This section follows a search through 13 crystals of space group P-3m1 for a degree of spin polarisation near the Fermi level of 75.9 %, with a tolerance of 3.0 %, where each candidate was calculated in turn with r2SCAN+rVV10 in VASP. The calculations start from structures that had already been relaxed with rev-vdW-DF2. Known values of the mean atomic mass for all candidates are collected in the following table.

```
candidate,mean atomic mass (u)
VPtSe4,93.65
FeBr2,71.88
Zr2VSe6,78.58
TiPtTe2Se2,109.35
FeCl2,42.25
CrTe2,102.40
VPt2Se6,101.66
CrPtSe4,93.83
FeI2,103.21
VSn2S6,53.41
CoH2O2,18.59
ReSnSe4,103.47
ZrVSe2S2,60.70
```

Earlier results for crystals of space group P-3m1 show that those with a higher mean atomic mass mostly have a lower degree of spin polarisation near the Fermi level, and this guided the choice of candidates.

1. For TiPtTe2Se2, the first candidate, the calculated degree of spin polarisation near the Fermi level is 61.4 %.
2. To raise the value, the search moves to a lower mean atomic mass and takes VPtSe4 (93.65 u), which gives 73.8 %.

This is the crystal that was sought, and the search ends here.